The aim is to find the biaxial strain in the (0001) plane at which the in-plane stress of Hf2V (P-3m1) reaches -4.48 GPa, within 0.40 GPa. This is determined by calculations with PBE in SIESTA. Runs can be carried out at -2, -1, +1 and +2 % and at no other settings.

Starting at +1 % gave 1.97 GPa. As the result is too high and more stretching needs more tensile stress, the search was moved accordingly. With -2 %, -4.44 GPa was obtained. At -2 %, the result of -4.44 GPa satisfies the target of -4.48 GPa. In total, two runs were needed.